Using PBE in VASP, we went through 11 films that contain rhodium one candidate at a time, looking for one with a maximum atomic spin moment of 2.968 μB, within 0.090 μB.

We start from the density of states near the Fermi level values of the candidates, which earlier calculations have already provided.

```
candidate       crystal structure                     film  DOS within 0.2 eV of the Fermi level (states/eV per atom)
Co2Rh3Re5(110)                  –  10 Å, Co at the surface                                                        1.3
CoRh(11-20)                  R-3m                    4.0 Å                                                        1.7
Ni2Rh3(100)                  C2/m                   11.3 Å                                                        1.9
Co2Pt3Rh(101)              P4/mmm                    7.9 Å                                                        1.5
FeRh(110)                       –  11 Å, Fe at the surface                                                        0.9
Pd3Pt5Rh2(101)                  –  11 Å, Rh at the surface                                                        1.9
Co4Rh(10-10)                    –  11 Å, Rh at the surface                                                        1.0
FeRh2Sb(100)               I4/mmm                    4.0 Å                                                        1.2
Co2Rh3(111)                     –  11 Å, Co at the surface                                                        1.4
Fe2CoRh(001)                 Cmcm                    4.1 Å                                                        0.7
Co4NiRh2(100)                Imm2                    5.2 Å                                                        1.3
```

Earlier results for films that contain rhodium show that those with a higher density of states near the Fermi level mostly have a smaller maximum atomic spin moment, and we use this to guide the choice among them.

The search starts with Pd3Pt5Rh2(101), which gives 0.746 μB.

To bring the result up, we pick a crystal with a lower density of states near the Fermi level, namely Co4Rh(10-10) (1.0 states/eV per atom), and obtain 1.762 μB.

The result falls short of the target, which points to a lower density of states near the Fermi level. We therefore take Fe2CoRh(001) (0.7 states/eV per atom) and obtain 3.030 μB.

That result lies within the tolerance, which makes this crystal the one sought. The search took three runs in total.